### Search among crystals of three elements for a given minimum direct gap

Among 12 crystals of three elements, the workflow seeks one with a minimum direct gap within 0.30 eV of 2.93 eV, calculating the minimum direct gap with HSE03 in the unnamed plane-wave code for one candidate at a time. Structure relaxation was done separately, with PBEsol.

The mean atomic mass of each candidate is already known:

\begin{tabular}{lrr}
\hline
candidate & structure & mean atomic mass (u) \\
\hline
LiRhO2 & R-3m & 35.46 \\
LuSc2F9 & Cmmm & 36.32 \\
SrCa2F6 & P-3m1 & 31.31 \\
LaNbO4 & P2\_1 & 49.30 \\
Mg7ZnSe8 & Cmmm & 54.21 \\
Zr3HfO8 & Pm-3m & 48.35 \\
ScInN2 & R-3m & 46.95 \\
Sc2AlN3 & P-3m1 & 26.49 \\
Si3Ge3N8 & C2 & 29.59 \\
NbBiO4 & Cmmm & 60.98 \\
CaPtO3 & Cmcm & 56.63 \\
TiPdSi & half-Heusler & 60.79 \\
\hline
\end{tabular}

For crystals of three elements, the minimum direct gap is mostly smaller where the mean atomic mass is higher, according to earlier results. The next candidate is chosen on this basis. The search starts with TiPdSi, whose minimum direct gap comes out as 1.93 eV. To raise the result, CaPtO3 is tried, with a lower mean atomic mass of 56.63 u. It gives 2.95 eV. The crystal therefore meets the target 2.93 eV, which completes the search.